Pressure required for a target density in AlIn2SbAs2 (P3m1)

The aim is to find the pressure at which the density of AlIn2SbAs2 (P3m1) reaches 5.34 g/cm³, within 0.02 g/cm³. This is determined from PBEsol calculations in VASP 6.6.1. Results can be obtained for 0, 2, 4 and 6 GPa, and for no setting in between or beyond.

At 0 GPa, the first calculation gives 5.15 g/cm³.

The next run uses 2 GPa and gives 5.33 g/cm³. It was chosen because the value so far is too low and pressure raises the density.

The result lies close enough to the target of 5.34 g/cm³, so no further run is needed.